## Finding the biaxial strain in the (001) plane that gives CsRbO (half-Heusler) a target mean nearest-neighbour distance

The task is to find the biaxial strain in the (001) plane at which CsRbO (half-Heusler) has a mean nearest-neighbour distance of 3.015 Å, within 0.001 Å. Calculations with r2SCAN in VASP 6.6.1 provide the answer. For this task, you pick your runs from -1.5, -1, -0.5 and 0 % and from nothing else.

The search begins at 0 %, which gives 3.024 Å. So far the result is too high. We know that stretching a crystal usually moves its atoms apart. This tells us which side to search, and the next run uses −0.5 %, which gives 3.015 Å. This lies within the tolerance, so the search stops.